## Finding the biaxial strain in the (110) plane at which SrTiO3 (cubic perovskite) reaches a target minimum direct gap

We look for the biaxial strain in the (110) plane that brings the minimum direct gap of SrTiO3 (cubic perovskite) to 2.14 eV (tolerance 0.01 eV), using revPBE in PySCF. The crystal structures come from an earlier relaxation with PBE. Runs are possible only at -3.6, -2.4, -1.2 and 0 %.

At 0 %, the first result is 2.19 eV. The first run uses the setting at one end of the range and gives a value that is too high. Only settings on one side remain, so -2.4 % comes next. It gives 2.06 eV. The linear estimate from the last two runs is about -0.9 %. We run at -1.2 %, the closest available setting, and get 2.13 eV. With this result inside the tolerance, the search ends. It takes three runs in all.